# Selecting from sheets that contain hydrogen by ionisation energy

Calculations with HSE06@PBE in GPAW were run on 12 sheets that contain hydrogen, one at a time, to find one whose ionisation energy reached 5.4 eV within 0.1 eV. The calculations started from structures already relaxed with PBE+D3(BJ). For each candidate the band gap had been calculated before. The table gives these values.

```
candidate,form,band gap (eV)
MgH2O2,5 layers,5.0
Mg4H2O5,single layer,4.2
AlHO2,2 layers,6.1
MgZnH4O4,2 layers,4.4
CaH2O2,single layer,5.3
CaCdH4O4,3 layers,4.3
CaHBr,single layer,5.6
HC,4 layers,4.5
SrH4O3,2 layers,5.8
H3OF,2 layers,9.1
ZrP2H2O6,single layer,6.4
LiPH2O2,single layer,6.8
```

Earlier results for sheets that contain hydrogen showed that those with a larger band gap mostly had a higher ionisation energy. This guided the choice of candidates.

A first calculation on LiPH2O2 gave an ionisation energy of 7.5 eV. The last result was above the target. Next was MgH2O2, chosen for its smaller band gap of 5.0 eV, and it gave 5.9 eV. The last two results, joined by a straight line, placed the target near a band gap of 4.4 eV. The nearest candidate left, MgZnH4O4 at 4.4 eV, was run next and gave 5.5 eV. Done: MgZnH4O4, at 5.5 eV, met the target after three runs in all.